**Which biaxial strain in the (0001) plane gives In2TeC (R3m) the strain normal to the plane we want?**

The task is to find the biaxial strain in the (0001) plane at which In2TeC (R3m) has a strain normal to the plane of 1.3 %, within 0.1 %, using PET-MAD-S 1.6 calculations in UPET. Here the choice is restricted: a run can be set up at -2, -1, +1 and +2 %, but nowhere else.

Starting at −1 %, the calculation gives 0.7 %. The result so far is too low, and physics points the way: a crystal that is stretched in a plane usually gets thinner across it. Moving accordingly to −2 % gives 1.2 %. This lands close enough to the target of 1.3 %, and the search stops there.